**Finding the biaxial strain in the (001) plane that gives HfTi3O8 (P2/m) a target in-plane stress**

We look for the biaxial strain in the (001) plane at which HfTi3O8 (P2/m) has an in-plane stress of -3.8 GPa, within 0.7 GPa, and run PBE calculations in VASP to find it. For this question, the data set offers runs at -2.4, -1.2, +1.2 and +2.4 % and nowhere else.

At -2.4 %, the first calculation yields -7.5 GPa.

So far the result is too low. Because more stretching needs more tensile stress, the next run uses -1.2 % and obtains -3.7 GPa. That matches the target of -3.8 GPa within the tolerance, and the search ends after two runs.